### The mean nearest-neighbour distance of ZnHgS2 (R3m) as a function of pressure

We want to find the pressure at which ZnHgS2 (R3m) has a mean nearest-neighbour distance of 2.3643 Å, to within 0.0030 Å. The calculations use Stillinger-Weber in LAMMPS 22 Jul 2025. Calculations can be done at 0, 2, 4 and 6 GPa and at no other settings.

At 2 GPa, the first result is 2.3725 Å. So far the result is too high. We know that pressure usually brings the atoms closer together. That points us to 4 GPa, and this run gives 2.3591 Å. Neither 2 GPa nor 4 GPa gives a result within the tolerance, although the target of 2.3643 Å lies between them. Of the two, 4 GPa comes closest with 2.3591 Å. Drawing a straight line between the two results, we would reach the target at about 3.2 GPa.